Screening crystals of space group P4/mmm for a target volume per atom

Using PBE in VASP, I calculate the volume per atom of 9 crystals of space group P4/mmm one at a time until one reaches 11.8 Å³ within 0.5 Å³. For every candidate, the mean atomic mass is known in advance and given below.

```
candidate  mean atomic mass (u)
Al3BSb2                      56
Ga4As3N                      65
LuTlAu4                     195
Al3BN2                       20
Ca2PbB                       75
Tl2Sn2H5                     72
RuSiGe3                      69
YW                          136
AlNi                         43
```

The choice follows what earlier results show for crystals of space group P4/mmm, namely that the volume per atom tends to rise with the mean atomic mass. I start with Tl2Sn2H5, which gives 16.1 Å³. The result is above the target. Next is AlNi, with a lower mean atomic mass of 43 u, which gives 12.1 Å³. With this crystal the search is complete after two runs.